The search covers 12 crystals that contain tungsten. Its aim is a Young's modulus of 283.87 GPa, within 10.00 GPa. Each step is one calculation with r2SCAN in GPAW 26.7.0.

Earlier calculations provide the volume per atom for all candidates. The table gives them.

| candidate | structure | volume per atom (Å³) |
|---|---|---|
| TaW | Imma | 16.93 |
| Rh7W | Fm-3m | 14.10 |
| WGe | WC type | 15.88 |
| AlW | Cmmm | 15.24 |
| WSe3 | ReO3 type | 29.63 |
| CoRu2W | P4/mmm | 13.27 |
| Cu7W | Fm-3m | 12.36 |
| TaW | Cmmm | 16.87 |
| WMo | Cmmm | 15.83 |
| WSi2 | I4/mmm | 13.48 |
| Ru3W | Cu3Au type | 14.14 |
| WP | I4_1md | 14.52 |

The choice of candidate follows a rule for crystals that contain tungsten. In earlier results, a larger volume per atom mostly came with a lower Young's modulus.

1. Candidate one is WMo. The calculated value is 365.35 GPa.
2. The target is lower. Hence TaW (Imma) is tried, whose volume per atom is larger at 16.93 Å³. Its value is 239.98 GPa.
3. The linear estimate from the last two results is a volume per atom of roughly 16.54 Å³. TaW (Cmmm), with 16.87 Å³, is the closest of those left, and its result is 205.82 GPa.
4. The step to TaW (Cmmm) went the wrong way. The rule of thumb does not always hold. The volume per atom is one factor among others. A result that is too low calls for a smaller volume per atom. The candidate WGe has 15.88 Å³. It yields 285.59 GPa.

This crystal is the one that was looked for.